Goal: among 8 films that contain boron, find one with an ionisation energy of 5.37 eV within 0.03 eV. Each candidate is calculated in turn with LDA using CP2K.

The mean nearest-neighbour distance of each candidate is known from earlier calculations, as listed below.

```
candidate	crystal structure	film	mean nearest-neighbour distance (Å)
Al5Ga3B2N10(11-20)	–	8 Å, B at the surface	1.725
B6P(0001)	R-3m	7.9 Å	1.712
AlBSb2(11-20)	R3m	8.1 Å	2.335
Al2In2BAs5(010)	Cm	6.0 Å	2.318
Ga2BSb2As(100)	Imm2	7.9 Å	2.251
Al3InBAs5(11-20)	R3m	7.9 Å	2.324
ScBSe3(100)	I-4m2	3.6 Å	2.133
BSbO4(100)	I-4	9.6 Å	1.521
```

The choice is guided by earlier results for films that contain boron: where the mean nearest-neighbour distance is larger, the ionisation energy is mostly lower.

The first candidate is Al3InBAs5(11-20), and its ionisation energy comes out as 5.16 eV. That is too low, so a crystal with a smaller mean nearest-neighbour distance is next: ScBSe3(100), whose mean nearest-neighbour distance is 2.133 Å. It gives 5.17 eV. Too low. Turning to a smaller mean nearest-neighbour distance, the next candidate is Al5Ga3B2N10(11-20) (1.725 Å), which gives 5.45 eV. After three runs, the search ends with no crystal found. The rule behind the search, together with the results obtained, places the wanted mean nearest-neighbour distance between 1.725 Å and 2.133 Å. None of the remaining untried candidates lies there. Closest: Al5Ga3B2N10(11-20), with 5.45 eV.